Here 12 crystals that contain hafnium are checked one at a time for a density of 8.3 g/cm³, to within 0.3 g/cm³, using vdW-DF-C09 in SIESTA 5.4.2.

The mean atomic mass of every candidate is already known and listed below.

| candidate | structure | mean atomic mass (u) |
|---|---|---|
| HfWN | Cm | 125.4 |
| ZrHfC2 | P4/mmm | 73.4 |
| HfTi2WO8 | Pm | 48.8 |
| HfW3N4 | Cmmm | 98.3 |
| ZrHf2TeSeS4 | Cm | 87.0 |
| Hf5Al2C3 | R-3m | 98.2 |
| Hf3N2 | R3m | 112.7 |
| HfTi3N4 | Cmmm | 47.3 |
| ZrHf2SnO8 | P1 | 57.9 |
| Zr3HfN4 | Cmmm | 63.5 |
| HfTiN2 | Pmmn | 63.6 |
| Hf3PtSe5S3 | P3m1 | 101.8 |

We can use a trend seen before in crystals that contain hafnium: a higher mean atomic mass mostly comes with a higher density. It points to the next candidate. First up is HfWN, with a density of 15.6 g/cm³. That is too high, so next is a crystal with a lower mean atomic mass. This is HfTiN2, at 63.6 u, and it gives 10.1 g/cm³. The result is too high. We move to HfTi2WO8, whose mean atomic mass is lower at 48.8 u, and get 7.3 g/cm³. By a linear estimate, the target needs a mean atomic mass of about 54.1 u. Among the remaining crystals, ZrHf2SnO8 is closest at 57.9 u. Its result is 8.2 g/cm³. This is the crystal we were looking for, so the search stops here.